I was looking for one among 13 crystals of three elements with a maximum atomic spin moment of 2.173 μB, to within 0.200 μB. Each candidate was calculated in turn in SIESTA using LDA. All structures had been relaxed with rVV10 first, and the calculations here were done on those. The density of states near the Fermi level of each candidate was already known from earlier calculations:

```
candidate	structure	DOS within 0.2 eV of the Fermi level (states/eV per atom)
Zr2MoSe6	C2/m	0.66
CoPS3	C2/m	0.63
VPt2S6	C2/m	0.48
V2Pb2Te5	P-3m1	0.83
IrMoSe4	P2/m	0.81
MnPSe3	C2/m	0.29
Mn2Pb2Te5	P-3m1	0.36
CrPS3	C2/m	0.37
MoSn2Se6	C2/m	0.64
Pt2MoS6	C2/m	0.50
CoPd5I2	I4/mmm	1.40
RuPBr	P-6m2	1.77
Cr2Pb2Te5	P-3m1	0.32
```

Earlier results for crystals of three elements showed that those with a higher density of states near the Fermi level mostly had a smaller maximum atomic spin moment, so I used that to guide the choice.

First I calculated Mn2Pb2Te5. Its maximum atomic spin moment was 3.937 μB. Too high, so I moved to a higher density of states near the Fermi level and tried V2Pb2Te5, whose density of states near the Fermi level is 0.83 states/eV per atom. The result was 2.216 μB. Since that was close enough to 2.173 μB, this crystal was the one sought.